Question: at which strain along [111] under uniaxial stress does the volume per atom of BaZrO3 (cubic perovskite) reach 15.45 Å³, within 0.02 Å³? Calculations with revPBE in SIESTA answer it. The accessible settings are limited to -2.4, -1.2, 0, +1.2 and +2.4 %.

The first run, at -1.2 %, gives 15.28 Å³. +1.2 % is chosen next, because the value is too low and stretching a crystal usually gives it more volume. It gives 15.45 Å³. This lies within the tolerance of the target, so no further run is needed. Total: two runs.